For TiSe5 (Cmcm), we need the biaxial strain in the (010) plane at which its mean nearest-neighbour distance comes to 2.5238 Å within 0.0008 Å. We find it with rev-vdW-DF2 runs in Quantum ESPRESSO. We can run at -1.2, 0, +1.2 and +2.4 % only.

We start at +2.4 % and obtain 2.5293 Å.

It is known that stretching a crystal usually moves its atoms apart. As the current value is too high, the search moves to 0 % and obtains 2.5189 Å.

Linearly, the last two runs point to about +1.1 %. Running at +1.2 %, the nearest available, yields 2.5241 Å.

Since this falls within the tolerance, no further run is needed.